## Finding the biaxial strain in the (010) plane that gives NbPt4W6Mo (Pm) a target volume per atom

The question is at which biaxial strain in the (010) plane the volume per atom of NbPt4W6Mo (Pm) reaches 15.68 Å³, within 0.04 Å³. I answered it with PBEsol calculations in VASP 6.6.1. I can only run the calculations at -1, 0, +1 and +2 %, so the answer has to come from one of those settings.

My first run was at +2 %, which gives 15.95 Å³. The current value is too high. I went to +1 % because stretching a crystal usually gives it more volume, and that run returned 15.76 Å³. The last step helped but wasn't enough, so I went further to -1 %, which comes out at 15.38 Å³. Because -1 % and +1 % enclose the target, I went to 0 %, which lies between them. The result is 15.57 Å³. The target of 15.68 Å³ lies between the results for 0 % and +1 %, which are neighbouring settings, but neither result is within the tolerance. The closer one is +1 %, with 15.76 Å³. A straight line between the two results reaches the target at about +0.6 %.